The biaxial strain in the (100) plane that brings Fe2PdPt (P4/mmm) to the wanted volume per atom

You want to know what biaxial strain in the (100) plane brings the volume per atom of Fe2PdPt (P4/mmm) to 13.80 Å³, give or take 0.02 Å³. I find out with MACE-MPA-0 in MACE. The available runs cover -3, -2, -1 and 0 %, with nothing in between.

Starting at 0 %, I get a value of 14.05 Å³. The value so far is too high. Since stretching a crystal usually gives it more volume, I move to −2 %, which gives 13.81 Å³. That settles it: −2 % gives 13.81 Å³, within range of 13.80 Å³.